## Controlling the lattice parameter c of In3Cu5O4 (Cm) with the pressure

Runs with PBE in VASP were used to locate the pressure at which the lattice parameter c of In3Cu5O4 (Cm) equals 10.3617 Å to within 0.0030 Å. Runs are restricted to the following settings: 0, 2.5, 5 and 7.5 GPa.

Starting at 5 GPa, the result is 10.3159 Å.

So far the value is too low. The next setting follows from the fact that pressure usually shortens the lattice parameters, which points to 0 GPa. Its result is 10.3631 Å.

That result is within the tolerance of the target, which ends the search.

An interpolation between the runs puts the exact value of 10.3617 Å at roughly 0.15 GPa.